This section determines the isotropic strain at which the pressure of GaN (zinc blende) equals 7.72 GPa to within 0.70 GPa, using r2SCAN calculations in the unnamed plane-wave code. The available runs are restricted to -3, -2.5, -2, -1.5, -1 and −0.5 %, and no intermediate settings can be computed.

At −2 %, the first calculation yields 13.57 GPa. The current value is too high. It is known that compressing the lattice raises the pressure. The search therefore moves to −1 %, which yields 6.32 GPa. Since the results at −2 % and −1 % bracket the target, an intermediate setting, −1.5 %, is chosen next. The value there is 9.82 GPa. Neither −1.5 % nor −1 % gives a result within the tolerance, although they are neighbouring settings and the target, 7.72 GPa, lies between their results. The closest result is 6.32 GPa, for −1 %. A linear estimate places the target at about −1.20 %.